Search over strain along [0001] under uniaxial stress for a chosen minimum direct gap of GaInO3 (R32)

The minimum direct gap of GaInO3 (R32) depends on the strain along [0001] under uniaxial stress, and AM05 runs in SIESTA are used to find where it reaches 1.73 eV, within 0.01 eV. A prior relaxation with r2SCAN provided the crystal structures for these calculations. Runs are available only at the following settings: -1.5, -0.75, 0, +0.75 and +1.5 %.

The initial run is made at 0 % and gives 1.82 eV. With one result too high and no direction known, the next run goes to +0.75 %. It gives 1.78 eV.

From the last two runs, a linear estimate places the target at about +1.69 %. At +1.5 %, the nearest setting available, the result is 1.73 eV. That lies within the tolerance, which ends the search.